I look among 11 films that contain calcium for one with an ionisation energy of 3.936 eV, to within 0.200 eV. Each candidate is calculated in turn with PBEsol in GPAW. I collect the band gap of each candidate from earlier calculations in the table below.

<table>
<tr><th>candidate</th><th>crystal structure</th><th>film</th><th>band gap (eV)</th></tr>
<tr><td>Ca2ZrGeB2P2(100)</td><td>–</td><td>8 Å, Zr at the surface</td><td>0.3</td></tr>
<tr><td>CaSe(001)</td><td>rock salt</td><td>11.8 Å</td><td>2.1</td></tr>
<tr><td>CaTe(110)</td><td>–</td><td>9 Å, Ca at the surface</td><td>1.5</td></tr>
<tr><td>BaCa2S3(11-20)</td><td>P-3m1</td><td>4.1 Å</td><td>2.9</td></tr>
<tr><td>CaV2O6(110)</td><td>C2/m</td><td>10.3 Å</td><td>2.6</td></tr>
<tr><td>SrCa2F6(100)</td><td>I4/mmm</td><td>7.8 Å</td><td>5.7</td></tr>
<tr><td>CaBrCl(111)</td><td>–</td><td>8 Å, Br at the surface</td><td>4.9</td></tr>
<tr><td>SrCaO2(11-20)</td><td>P-6m2</td><td>8.5 Å</td><td>1.1</td></tr>
<tr><td>Ca2HN(10-10)</td><td>P-3m1</td><td>15.0 Å</td><td>0.6</td></tr>
<tr><td>Rb2CaHfSe4(010)</td><td>C2/m</td><td>4.0 Å</td><td>2.5</td></tr>
<tr><td>Ca3H2I4(100)</td><td>I4/mmm</td><td>8.9 Å</td><td>3.2</td></tr>
</table>

In earlier results for films that contain calcium, band gaps and ionisation energies mostly rise together, a larger band gap with a higher ionisation energy. That guides which candidate I try.

I start with CaBrCl(111): 7.411 eV. Above target, so I go to SrCaO2(11-20), with a smaller band gap of 1.1 eV, and get 2.399 eV. A straight line through the last two results puts the target at a band gap of about 2.3 eV. Of the candidates left, CaSe(001) is nearest (2.1 eV), and it gives 4.810 eV. The linear estimate from the last two results is a band gap of roughly 1.7 eV. The closest remaining candidate is CaTe(110), at 1.5 eV. Result: 4.444 eV. Stopping the search. The rule I followed, together with the results so far, points to a band gap between 1.1 eV and 1.5 eV for the crystal I am after. I have no untried candidate in that window. Of everything I computed, CaTe(110) came closest, at 4.444 eV.